Sought is the strain along [0001] under uniaxial stress that brings the band gap of Al3NO3 (R-3m) to 5.74 eV, to within 0.01 eV, as calculated with HSE06@PBE in GPAW 26.7.0. The crystal structures were relaxed beforehand with another method, PBEsol. Runs can be done only at -1, 0, +1 and +2 %.

The first run, at 0 %, gives 5.78 eV. Too high so far. A second run at -1 %, needed to see the direction, gives 5.80 eV. A straight line through the last two runs reaches the target at about +2.0 %. The nearest available setting is +2 %, which gives 5.69 eV. The straight line through the last two points meets the target near +0.6 %. Next, then, is +1 %, with 5.74 eV. Since this lies within the tolerance of the target value, no further runs are needed.